For Ga3InSe3S (P3m1), find the biaxial strain in the (0001) plane that gives a volume per atom of 24.263 Å³, to within 0.060 Å³. You compute each setting with PET-MAD-S 1.6+D3(BJ) in UPET. Only the settings -1.6, -0.8, 0, +0.8 and +1.6 % are available for runs.

The first run, at 0 %, gives 24.686 Å³.

So far the result is too high. We know that stretching a crystal usually gives it more volume. This tells us which side to search, and the next run uses -0.8 %, which gives 24.386 Å³.

Still short of the target, you push on to -1.6 %. The result is 24.104 Å³.

None of the available settings works. The results for -1.6 % and -0.8 % enclose the target of 24.263 Å³, and both lie outside the tolerance. Of the two, -0.8 % comes closest with 24.386 Å³. A linear estimate places the target at about -1.15 %.